Looking for the right volume per atom among crystals that contain calcium

We're looking among 13 crystals that contain calcium for one with a volume per atom of 12.39 Å³, to within 0.50 Å³. We work through them one by one, using PBEsol+D3 in SIESTA. For guidance, this is the known mean atomic mass of each candidate:

```
candidate       structure  mean atomic mass (u)
Ca2MgHgI2N2          Cmm2                 73.36
Ca4H7F              P-43m                 15.53
CaCdF4               Pmmn                 38.08
CaHF         half-Heusler                 20.03
Ca3SiO               Imma                 32.86
CaGaSiH              P3m1                 34.72
CaSe            rock salt                 59.52
CaCdC2O6              R-3                 27.25
Ca2AsI               R-3m                 70.49
CaF2                 Pnnm                 26.02
Ca2MgCdI2N2          Cmm2                 62.34
CaH2             fluorite                 14.03
Ca6Si2SO             C2/m                 34.47
```

In crystals that contain calcium, the trend from earlier results is that the volume per atom is mostly larger where the mean atomic mass is higher. We'll let that guide the choice.

First up is CaSe: 24.92 Å³. Too high. Next is Ca4H7F, whose mean atomic mass is lower at 15.53 u, and it gives 12.69 Å³. This one meets the target of 12.39 Å³ within the tolerance, which makes it the crystal we were after.